Finding the share of Ga replaced by B that gives AlGa3P4 (P-43m) a chosen formation energy

Using PBEsol in VASP 6.6.1, we look for the share of Ga replaced by B that brings the formation energy of AlGa3P4 (P-43m) to -0.209 eV/atom, within 0.005 eV/atom. We can run calculations at 0, 33.3, 66.7 and 100 % and at no other settings.

Starting at 33.3 %, the result is -0.314 eV/atom. The value is too low, but one run alone does not tell us which way to move. A second run at 66.7 % gives -0.224 eV/atom.

The result moved towards the target without reaching it, so 100 %, further along, is next. It yields -0.212 eV/atom. That meets the target: at 100 %, the value is -0.212 eV/atom, close enough to -0.209 eV/atom, after three runs in all.